**Solution: a crystal among crystals of space group Amm2 with a set mean nearest-neighbour distance**

Which of 11 crystals of space group Amm2 has a mean nearest-neighbour distance of 2.0254 Å, within 0.0300 Å? The mean nearest-neighbour distance is calculated with SevenNet-l3i5 in SevenNet 0.13.0, one candidate at a time.

The mean atomic mass of every candidate is already known and is listed below.

<table>
<tr><th>candidate</th><th>mean atomic mass (u)</th></tr>
<tr><td>ZrGe3O8</td><td>36.4</td></tr>
<tr><td>Sr2Zr2Se5S</td><td>78.5</td></tr>
<tr><td>Al3InAs3P</td><td>56.4</td></tr>
<tr><td>PbTiO3</td><td>60.6</td></tr>
<tr><td>ZnCd2HgS4</td><td>77.4</td></tr>
<tr><td>BaCaTi2O6</td><td>36.9</td></tr>
<tr><td>In3BiAs3P</td><td>101.1</td></tr>
<tr><td>Ca2Zr2Se5S</td><td>69.0</td></tr>
<tr><td>SiGe7</td><td>67.1</td></tr>
<tr><td>MgZn3O4</td><td>35.6</td></tr>
<tr><td>Ba2Zr2Se5S</td><td>88.4</td></tr>
</table>

Among crystals of space group Amm2, a higher mean atomic mass mostly goes with a larger mean nearest-neighbour distance, according to earlier results. We use this to choose the next candidate.

The search starts with Sr2Zr2Se5S, which gives 2.7968 Å.

Since the value is too high, we choose MgZn3O4, whose mean atomic mass is lower, at 35.6 u. Its result is 1.9959 Å.

No further crystals need to be checked, since this one is within the tolerance of the target.